Cs2SnCl6 (Fm-3m): setting the band gap by varying the pressure

For Cs2SnCl6 (Fm-3m), the pressure is sought at which the band gap comes to 3.043 eV (within 0.003 eV). Calculations with SCAN in VASP were used for this. Runs can only be performed at the following settings: 0, 0.5, 1 and 2 GPa.

Starting at 0 GPa, the result is 3.097 eV. The first run was made at an extreme of the available settings, and its result was too high. Only settings on one side therefore remain, so 0.5 GPa was tried next. This gave 3.050 eV. The last step went the right way but not far enough, so 1 GPa is tried next. It gives 3.042 eV. That lies within the tolerance, and no further runs were needed. If the runs are interpolated, exactly 3.043 eV corresponds to about 0.937 GPa.